### Which of the crystals that contain nickel has the wanted product of resistivity and mean free path

The task is to find, among 12 crystals that contain nickel, one with a product of resistivity and mean free path of 4.65 ×10⁻¹⁶ Ω m² ± 0.30 ×10⁻¹⁶ Ω m². Candidates are calculated one by one with PBEsol in VASP. The volume per atom of each candidate is known from earlier calculations. The table lists it.

```
candidate,volume per atom (Å³)
NiRh2 (I4/mmm),12.5
NiRu (P-3m1),12.1
NiS (NiAs type),12.7
VNiSi (half-Heusler),13.3
Al3NiRh2 (P4/mmm),12.7
Mn2NiPd (I4/mmm),13.2
CoNi2Ru (P3m1),11.3
FeCo2Ni (P3m1),10.5
CoNi2Pt (P2/m),11.8
FeNi (CsCl type),11.0
TaNi2Si2 (I4/mmm),12.6
VNiPd (P4/nmm),13.3
```

For crystals that contain nickel, earlier results link volume per atom and product of resistivity and mean free path. A larger volume per atom usually comes with a larger product of resistivity and mean free path. The next candidate is chosen on this basis.

1. NiRu goes first and gives 5.46 ×10⁻¹⁶ Ω m².
2. That is too high. The next candidate has a smaller volume per atom. It is CoNi2Pt, at 11.8 Å³, and it gives 5.84 ×10⁻¹⁶ Ω m².
3. The rule of thumb fails for CoNi2Pt, since the result moved away from the target. More than the volume per atom plays a role. The search goes on. Since the value is too high, I pick CoNi2Ru, whose volume per atom is smaller at 11.3 Å³. Result: 6.10 ×10⁻¹⁶ Ω m².
4. The result for CoNi2Ru moved away from the target, against the rule of thumb. So the volume per atom is not all that counts. The search goes on. To bring the result down, FeNi was tried, having a smaller volume per atom of 11.0 Å³. It gives 4.78 ×10⁻¹⁶ Ω m².

This crystal matches the target. The search ends after four runs.